The aim is to find the biaxial strain in the (0001) plane at which the volume per atom of Si6GeSn2C7 (P3m1) equals 13.107 Å³ to within 0.030 Å³. Calculations were performed with PET-MAD-S 1.6 in UPET. Within this data set, the setting takes the values 0, +0.8, +1.6 and +2.4 % only.

The first run, at 0 %, gives 12.782 Å³. The value obtained so far is too low, and stretching a crystal usually gives it more volume. The search therefore moved to +1.6 %, where the result is 13.115 Å³.

The result agrees with the target of 13.107 Å³ within the tolerance, so no further runs were made. An interpolation between the runs gives about +1.562 % as the setting for exactly 13.107 Å³.